The task is to find the biaxial strain in the (001) plane at which Zr2SiGeS2 (P-4m2) has a minimum optical phonon frequency of 122.93 cm⁻¹. A result within 0.90 cm⁻¹ counts. We use PBEsol in VASP 6.6.1. The answer must come from the settings we can actually run. Those are -1.6, -0.8, 0, +0.8 and +1.6 %, and only those.

The first run is at 0 %. It gives 129.53 cm⁻¹. Too high. We need a second point to see which way the value moves. At +0.8 % it is 125.42 cm⁻¹.

Fit a straight line to the last two points. The target falls at roughly +1.28 %. So we run at +1.6 %, the nearest setting. We get 121.14 cm⁻¹. Here we must stop. The results for +0.8 % and +1.6 % bracket the target of 122.93 cm⁻¹. Yet both miss the tolerance, and there is no setting between them. We report +1.6 % as the closest, with 121.14 cm⁻¹. Linear interpolation puts the target near +1.27 %.